This section seeks the biaxial strain in the (0001) plane at which InN (wurtzite) attains a mean nearest-neighbour distance of 2.1952 Å, to within 0.0008 Å, using PBE as implemented in VASP. Calculations are available only at 0, +0.5, +1 and +1.5 %, so the answer can be given only in terms of these settings.

Starting at 0 %, the first run returns 2.1843 Å. It is established that stretching a crystal usually moves its atoms apart. As the value found up to this point is too low, the search continued at +1 %, where the calculation gave 2.1957 Å. With this value inside the tolerance, the search is complete, having taken two runs in total. If one interpolates between the runs, exactly 2.1952 Å is expected at about +0.956 %.